**Step by step: screening crystals that contain antimony for their mean nearest-neighbour distance**

The task is to pick, from 11 crystals that contain antimony, the one whose mean nearest-neighbour distance is 2.7782 Å within 0.0400 Å. We work through the candidates one by one, using CHGNet 0.3.0 in the chgnet package. Before starting, it helps to list what we already know: the mean atomic mass of every candidate.

| candidate | structure | mean atomic mass (u) |
|---|---|---|
| Cs2AgSbF6 | Fm-3m | 60.9 |
| Y2BiSbO7 | Imma | 56.4 |
| GaIn3Sb4 | P-43m | 112.7 |
| VSbO4 | Cmmm | 39.4 |
| BaCoSbF | P4/nmm | 84.3 |
| AlGa3InSb5 | Pm | 96.0 |
| Al5In3Sb8 | Cm | 90.8 |
| Na2Ni3SbO8 | R-3m | 33.7 |
| Cs2AgSbCl6 | Fm-3m | 70.8 |
| GdCuSb2 | P4/nmm | 116.1 |
| Ga4SbN3 | P-43m | 55.3 |

For crystals that contain antimony, earlier results suggest that a higher mean atomic mass usually goes with a larger mean nearest-neighbour distance. This helps us decide which candidate to try.

1. The first candidate is Cs2AgSbF6, and its mean nearest-neighbour distance comes out as 2.4550 Å.
2. We are below the target, so we go to BaCoSbF, whose mean atomic mass of 84.3 u is higher. This gives 2.6231 Å.
3. If the mean atomic mass and the result were linked by a straight line, the target would sit at about 105.9 u. We choose GaIn3Sb4, whose mean atomic mass of 112.7 u is closest, and get 2.7723 Å.

This is within the tolerance of the target, so this crystal is the one we were looking for.